Using r2SCAN in VASP, the ionisation energy was calculated for one candidate at a time, to find which of 14 films with (11-20) faces reaches 4.815 eV, within 0.100 eV. Previous calculations already provide the band gap for all candidates. They are collected in the table.

```
candidate            crystal structure    film  band gap (eV)
Sc3AlN4(11-20)                    R-3m   7.7 Å            0.6
Al2SbP(11-20)                     P3m1  18.4 Å            1.0
RbYS2(11-20)                      R-3m   4.1 Å            3.5
Ge2SnTe2Se(11-20)                 P3m1   4.2 Å            1.1
Ga2In2AsN3(11-20)                  R3m   5.3 Å            0.5
ZnHg4Te5(11-20)                    R3m   6.8 Å            1.1
Ga2PN(11-20)                      P3m1   5.3 Å            1.3
PbClF(11-20)                  P6_3/mmc   6.4 Å            3.8
Hg2TeS(11-20)                      R3m   8.8 Å            1.0
SnPb4Te5(11-20)                   R-3m   4.5 Å            1.3
MgCd2Te2Se(11-20)                 P3m1   6.7 Å            2.2
Ga2In3Sb2As3(11-20)                R3m   4.3 Å            1.6
MgS(11-20)                    wurtzite  14.1 Å            4.1
SrAlSnH(11-20)                    P3m1   6.7 Å            0.2
```

For films with (11-20) faces, previous calculations suggest a simple rule: where the band gap is larger, the ionisation energy is mostly higher. The next candidate is picked accordingly.

The first candidate is Sc3AlN4(11-20), whose ionisation energy comes out at 3.444 eV. The value falls short, which points to a crystal with a larger band gap. Next is MgCd2Te2Se(11-20) (2.2 eV), giving 5.718 eV. A straight-line estimate through the last two results lands at a band gap of about 1.6 eV. Since Ga2In3Sb2As3(11-20), at 1.6 eV, is closest among the rest, it was run next and gave 5.239 eV. That is too high, so a crystal with a smaller band gap comes next: Al2SbP(11-20), with a band gap of 1.0 eV. It gives 4.825 eV. This crystal meets the target of 4.815 eV and is the one we wanted. The search took four runs.